Among 9 crystals of three elements, I looked for one with a maximum zone-centre phonon frequency without LO shift of 139.41 cm⁻¹ (within 20.00 cm⁻¹), calculating the candidates one after another with PET-OMat-S in UPET.

The candidates and their bulk moduli, as obtained in earlier calculations, are as follows:

```
candidate	bulk modulus (GPa)
YCdPt (I4mm)	84.28
NbW2Si6 (C222)	201.32
AlWC2 (P-6m2)	223.27
Al3InNi4 (Im-3m)	148.00
Ni4HgGe (P-6m2)	158.32
Ag3BrCl2 (Immm)	40.35
In4As3P (P3m1)	49.60
HfWN2 (Imm2)	300.98
VIr3O8 (Cmmm)	234.34
```

In earlier results for crystals of three elements, those with a higher bulk modulus have mostly had a higher maximum zone-centre phonon frequency without LO shift as well, and this guides the choice here.

The search begins with VIr3O8, for which the maximum zone-centre phonon frequency without LO shift is 723.13 cm⁻¹.

As the result lies above the target, the search continues with Ag3BrCl2, where the bulk modulus is lower at 40.35 GPa, and obtains 152.91 cm⁻¹.

Since this meets the target value 139.41 cm⁻¹, the search is finished.